The electron affinity across films that contain oxygen and the search for a chosen value

The aim is to identify, among 12 films that contain oxygen, one with an electron affinity of 3.586 eV within 0.100 eV, and to this end the candidates are calculated one at a time with HSE06@PBE in GPAW. Structural relaxation had been performed earlier with PBE, and the resulting crystal structures were used as they were. The band gap of each candidate, known from earlier calculations, is listed in the following table.

```
candidate	crystal structure	film	band gap (eV)
CaO(001)	rock salt	9.7 Å	4.3
AgIO4(110)	I-42m	11.1 Å	2.2
MgO(110)	zinc blende	9.8 Å	4.4
HfSn3O8(010)	Cmmm	10.3 Å	2.8
Mg3ZnO4(11-20)	P3m1	6.6 Å	4.0
HfSnO4(001)	P2/c	5.3 Å	3.7
MgZnCdO3(11-20)	P3m1	8.4 Å	2.6
SiGeN2O(100)	P2_1	14.5 Å	4.3
NbNO(110)	I4_1md	8.4 Å	3.1
HfSiO4(001)	P2_1/c	5.0 Å	5.0
YZnAsO(100)	P4/nmm	5.9 Å	1.0
NaBiO2(001)	C2/c	9.6 Å	3.0
```

Previous results for films that contain oxygen suggest an opposing trend: where the band gap is larger, the electron affinity is mostly smaller, and the search draws on this. The search begins with HfSiO4(001), whose electron affinity comes out as 2.351 eV. Since this is too low, a crystal with a smaller band gap is taken next: Mg3ZnO4(11-20), with a band gap of 4.0 eV, which gives 2.925 eV. From a straight line through the last two results, the target should correspond to a band gap of roughly 2.8 eV, and the nearest remaining candidate, HfSn3O8(010) with 2.8 eV, gives 5.718 eV. A linear estimate based on the last two results suggests a band gap of about 3.7 eV. Of the remaining crystals, HfSnO4(001) (3.7 eV) lies nearest to this, and its result is 3.544 eV. The search therefore ends with this crystal, which matches the target of 3.586 eV after four runs.